## Search over pressure for a target maximum zone-centre phonon frequency without LO shift in Si5Ge (Imm2)

Task: find the pressure at which the maximum zone-centre phonon frequency without LO shift of Si5Ge (Imm2) reaches 543.6 cm⁻¹, within 2.0 cm⁻¹. Calculations use PBEsol in VASP. No settings other than 0, 2, 4, 6 and 8 GPa can be run.

A first run at 6 GPa gives a value of 533.2 cm⁻¹. Too low. With one point the trend is unknown, so 8 GPa is tried next, giving 543.4 cm⁻¹. This meets the target: at 8 GPa the value is 543.4 cm⁻¹, after two runs.